Which of 15 crystals that contain aluminium has an estimated Vickers hardness of 4.7 GPa within 0.3 GPa? Estimated Vickers hardness is calculated one candidate at a time with PET-OMat-S in UPET 0.3.1. From previous calculations, the candidates have the following bulk moduli:

| candidate | bulk modulus (GPa) |
|---|---|
| AlIn3SbAsP2 (Pmm2) | 52.89 |
| AlIn7AsN7 (Pm) | 106.58 |
| AlIn6Sb4P3 (R3m) | 44.26 |
| AlGa6As4P3 (R3m) | 66.47 |
| Al4AsP3 (P-43m) | 78.79 |
| Al3Ga2As2P3 (R3m) | 72.53 |
| Al6Sb5P (Pm) | 52.16 |
| Al2In3Sb3As2 (Imm2) | 46.10 |
| InAlN2 (P3m1) | 147.65 |
| Al2GaSbP2 (Imm2) | 65.95 |
| Al2GaAsN2 (P3m1) | 113.87 |
| AlBP2 (R3m) | 104.32 |
| AlGa5In2As8 (Cm) | 57.65 |
| Al4SbAsP2 (R3m) | 65.67 |
| Al4AsP3 (P3m1) | 77.16 |

The search is guided by earlier results for crystals that contain aluminium: where the bulk modulus is higher, the estimated Vickers hardness is mostly higher as well.

Starting with Al4SbAsP2: estimated Vickers hardness 5.5 GPa.

The value is above the target, so the next candidate has a lower bulk modulus. This is AlGa5In2As8 (57.65 GPa), which gives 4.9 GPa.

This crystal is the one looked for, and the search ends here.